# Tuning the density of Ti3W4 (Fmmm) through the strain along [001] under uniaxial stress

At which strain along [001] under uniaxial stress does the density of Ti3W4 (Fmmm) come to 12.57 g/cm³, within 0.01 g/cm³? Calculations with EAM in LAMMPS 22 Jul 2025 answer this. At present, the runs are limited to -1.6, -0.8, 0, +0.8 and +1.6 %.

The search opens with a run at −0.8 %, which gives 12.62 g/cm³.

So far the result is too high, and stretching a crystal usually lowers its density. This points to 0 % as the next setting. It gives 12.57 g/cm³. Since this lies within the tolerance of the target, no further runs are needed.